**Adjusting the strain along [001] under uniaxial stress to reach a required uniaxial stress of Si2Ge (I-4m2)**

A uniaxial stress of 1.96 GPa, within 0.20 GPa, is targeted for Si2Ge (I-4m2) by varying the strain along [001] under uniaxial stress. All runs were made in LAMMPS 22 Jul 2025 with Tersoff. Runs can only be performed at the following settings: -2, -1, +1 and +2 %.

The initial run was done at -2 % and yields -2.01 GPa. The value so far is too low. Since more stretching needs more tensile stress, the next run uses +1 %, which gives 1.02 GPa. A linear estimate from the last two runs puts the target at about +1.9 %. The closest setting available, +2 %, was used and gives 2.05 GPa. That lies within the tolerance, and no further runs were needed.